Goal for ScAlBi2O6 (P4/mmm): find the pressure at which its band gap reaches 0.891 eV, within 0.020 eV. We calculate this with TPSS in VASP. The available settings are limited to 0, 4, 8 and 16 GPa, and the answer must be sought among these.

First run at 0 GPa: 0.854 eV. First run was at the edge of the available settings, and the value fell short. That leaves only settings on one side to try. Running 8 GPa next: 1.014 eV. 0 GPa and 8 GPa enclose the target. Trying 4 GPa, which sits between them, gives 0.937 eV. Between 0 GPa and 4 GPa, which sit next to each other among the available settings, the result passes through 0.891 eV, but neither run lands within the tolerance. We keep 0 GPa as the closest, at 0.854 eV. Drawing a straight line between the two gives about 1.8 GPa for the target.